Among 14 crystals of space group R3, the question is which has an effective hole mass of 2.393 mₑ, within 0.070 mₑ. To answer it, candidates are calculated in turn with PBE in SIESTA 5.4.2.

The following table collects the band gap of the candidates from earlier calculations.

```
candidate        band gap (eV)
ScAlInBiO6               3.028
NaLi3Nb4O12              3.874
Na3LiNb4O12              3.945
KLiTa2S6                 0.910
Na2TaNbSe6               0.687
MgZnSn2O6                1.825
TiZnSb2S6                0.803
LuAl2GaS6                1.751
TiCd2SnO6                1.870
LuSc2AlO6                4.319
Al3GaIn4O12              2.111
KLi2Ta2Nb2AgO12          2.369
Al2CdGeO6                2.425
Li2TaPO6                 3.477
```

Within crystals of space group R3, the effective hole mass has mostly been larger where the band gap is larger, according to earlier results. This rule, limited to crystals of space group R3, steers the choice of candidates.

We begin with Na2TaNbSe6. Its effective hole mass comes out as 0.731 mₑ. Because this is too low, we try Li2TaPO6, which has a larger band gap (3.477 eV), and obtain 2.277 mₑ. A straight line through the last two results puts the target at a band gap of about 3.686 eV. Of the candidates left, NaLi3Nb4O12 comes nearest (3.874 eV), and it gives 2.371 mₑ. That is within the tolerance of the target, and this crystal is the one we wanted.